## Adjusting pressure to reach a target band gap for P (R-3m)

This section determines the pressure for which the band gap of P (R-3m) is 2.69 eV within 0.20 eV. All runs use DD-r2SCANH in the unnamed plane-wave code. The crystal structures had been relaxed with HSE06+D3 before these calculations. Runs are available at 0, 2, 4 and 6 GPa and at no intermediate or further settings.

The run at 0 GPa is the first and gives 4.56 eV. With the first run at the edge of the range giving too high a value, the search could only move in one direction. 2 GPa was therefore used next and gave 2.72 eV. The result is within the tolerance, which ends the search. In total, two runs were needed.